A search over the pressure for a wanted lattice parameter a of NaYS2 (R-3m)

Target: a lattice parameter a of 3.924 Å for NaYS2 (R-3m), within 0.002 Å, reached by adjusting the pressure. Method: PET-OMAD-S, in UPET. The possible settings for a run are limited to 0, 0.5, 1 and 2 GPa, so the answer has to be found among these values.

At 1 GPa, the starting point, the calculation gives 3.913 Å.

So far the result is too low. It is known that pressure usually shortens the lattice parameters. The search therefore continues with 0.5 GPa, and the calculation returns 3.924 Å. This value satisfies the tolerance, so the protocol stops at this point.